For 8 films that contain arsenic, the electron affinity is calculated with PBEsol+D3(BJ) in VASP 6.6.1, candidate by candidate, until one reaches 4.57 eV within 0.02 eV. A prior relaxation with r2SCAN provided the crystal structures for these calculations.

Earlier calculations give the band gap of each candidate, listed below.

| candidate | crystal structure | film | band gap (eV) |
|---|---|---|---|
| Al4GaAs5(010) | Cm | 8.0 Å | 1.10 |
| CaBe2As2(11-20) | P-3m1 | 7.7 Å | 1.34 |
| Al2GaAs3(11-20) | P3m1 | 8.0 Å | 1.07 |
| Ga2InSbAs2(100) | Imm2 | 6.3 Å | 0.20 |
| AlGa2Sb2As(100) | Imm2 | 4.3 Å | 0.81 |
| AlGa4As5(010) | Cm | 8.1 Å | 1.00 |
| BeSnAs2(110) | I-42d | 15.8 Å | 0.32 |
| CdSnAs2(110) | I-42d | 8.6 Å | 0.65 |

Among films that contain arsenic, a larger band gap mostly goes with a smaller electron affinity, according to earlier results. This guides the choice of candidates.

The first candidate is CaBe2As2(11-20), with an electron affinity of 2.78 eV.

To raise the result, the search moves to a smaller band gap, choosing Ga2InSbAs2(100) (0.20 eV). Its result is 4.60 eV.

Drawing a straight line through the last two results places the target near a band gap of 0.22 eV. Next is BeSnAs2(110) (0.32 eV), which gives 4.57 eV.

That is within the tolerance, which ends the search with this crystal.